At which biaxial strain in the (100) plane does the in-plane stress of Zn3CdAg3Sn (Pmm2) reach 1.2 GPa, within 0.1 GPa? PBEsol calculations in the unnamed code answer this. Runs are possible at -1.6, -0.8, +0.8 and +1.6 %, and at no other setting.

The search begins at -1.6 %, which gives -1.4 GPa.
The current result is too low. We use the fact that more stretching needs more tensile stress and choose +0.8 % as the next setting. This run gives 0.6 GPa.
A linear estimate puts the target at about +1.52 %. The closest available setting is +1.6 %, which yields 1.2 GPa.
That is close enough to the target 1.2 GPa, and the search ends. It takes three runs in total.